For MnNiPdPt (Pmmm), we searched for the pressure yielding a density of 12.9 g/cm³ within 0.1 g/cm³, with each run calculated at the PBE level in VASP. Runs can be carried out only at 0, 4, 8 and 16 GPa, with no intermediate settings.

At 0 GPa, the initial run returns 12.4 g/cm³. It is known that pressure raises the density. As the value reached so far is too low, the search moves to the side this points to, where 4 GPa gives 12.7 g/cm³.

The linear estimate based on the last two runs is about 6.7 GPa, and the closest setting that can be used, 8 GPa, gives 12.9 g/cm³. With this result inside the tolerance, the search stops, having taken three runs in total.